Here 10 crystals that contain fluorine are searched for a volume per atom of 21.936 Å³, within 0.500 Å³, with one candidate at a time calculated by r2SCAN in VASP.

Listed below is the mean atomic mass of every candidate, which is known in advance.

| candidate | structure | mean atomic mass (u) |
|---|---|---|
| SrMnSbF | P4/nmm | 70.8 |
| BaLiTeF | P4/nmm | 72.7 |
| K2GeF6 | Fm-3m | 29.4 |
| AlF3 | R-3c | 21.0 |
| TiNF | half-Heusler | 27.0 |
| KInF4 | I-4m2 | 38.3 |
| CsMnF3 | cubic perovskite | 49.0 |
| RbWP2F | P4/mmm | 70.1 |
| LiAgF2 | P4/mmm | 38.2 |
| NaBeAgF4 | P6_3 | 30.8 |

Among crystals that contain fluorine, a higher mean atomic mass has mostly gone with a larger volume per atom in earlier results, and this guides the search.

For TiNF, the first candidate, the result is 9.799 Å³.

Too low a result calls for a higher mean atomic mass, and BaLiTeF, with 72.7 u, gives 24.746 Å³.

On a straight line through the two latest results, the target lies near a mean atomic mass of 64.1 u. Among the remaining candidates, RbWP2F (70.1 u) is closest and yields 20.136 Å³.

That is too low, so a crystal with a higher mean atomic mass comes next: SrMnSbF, whose mean atomic mass is 70.8 u. It gives 22.170 Å³.

The crystal thus meets the target within the tolerance, and the search ended.